The pressure at which TiFe2BiO6 (R3) reaches a chosen volume per atom

The task is to find the pressure at which the volume per atom of TiFe2BiO6 (R3) reaches 11.34 Å³, within 0.04 Å³. We answer it with PBE calculations in VASP. Calculations are available only at 0, 3, 6, 9 and 12 GPa, so the answer has to be chosen from among these settings.

Starting at 0 GPa, the result is 11.80 Å³.

As the value we have is too high, we use the fact that pressure lowers the volume per atom to decide where to go next. This points to 3 GPa, for which the calculation gives 11.55 Å³.

A straight line through the last two runs reaches the target at about 5.5 GPa. The nearest available setting is 6 GPa, which gives 11.33 Å³.

Since this lies within the tolerance of the target value, we stop here, having made three runs in total.